Finding a crystal with a set band gap among crystals that contain gallium

Candidates: 12 crystals that contain gallium. Wanted: a band gap of 1.22 eV, allowing 0.10 eV. Each is calculated in turn with PBEsol+SOC in GPAW 26.7.0. Before these runs the structures were relaxed with a different method, r2SCAN.

The table gives the mean atomic mass of every candidate, already known before the search.

```
candidate	mean atomic mass (u)
GaInAs2 (P-4m2)	83.60
GaP (wurtzite)	50.35
Nb6GaPt (Pm-3)	102.78
Ta6GaPt (Pm-3)	168.81
GaCuO2 (P6_3/mmc)	41.32
YScGa2N4 (I-4)	41.17
GaBAs2 (P-4m2)	57.59
GaInN2 (P3m1)	53.14
GaBSbAs (R3m)	69.30
LiGaO2 (P6_3/mmc)	27.17
Al3GaAs2P2 (Pm)	45.31
AlGa2SbAs2 (P3m1)	73.01
```

For crystals that contain gallium, a higher mean atomic mass has mostly gone with a smaller band gap in earlier results. This guides the choice here.

First candidate: LiGaO2, band gap 2.79 eV. Too high, so next a crystal with a higher mean atomic mass: GaInAs2 (mean atomic mass 83.60 u), which gives 0.00 eV. Linear estimate from the last two results: target near a mean atomic mass of 58.92 u. Closest remaining candidate is GaBAs2 (57.59 u). Result: 0.33 eV. Too low, so next a crystal with a lower mean atomic mass: YScGa2N4 (mean atomic mass 41.17 u), which gives 2.44 eV. A straight line through the last two results puts the target at a mean atomic mass of about 50.66 u. Nearest of those left is GaP, at 50.35 u, and it gives 1.30 eV. Match found: this is the crystal that was looked for. Search closed.